# Maximum zone-centre phonon frequency without LO shift of ZnO (rock salt) as a function of pressure

The pressure is sought at which the maximum zone-centre phonon frequency without LO shift of ZnO (rock salt) comes to 268 cm⁻¹, within 3 cm⁻¹. The maximum zone-centre phonon frequency without LO shift is calculated with PBEsol in VASP. Runs can be made only at 0, 3, 6 and 12 GPa.

Run 1 (3 GPa): 252 cm⁻¹. Since the value is too low and one run cannot show the direction, the next run is at 6 GPa. It gives 267 cm⁻¹. This is close enough to the target, and the search ends here after two runs.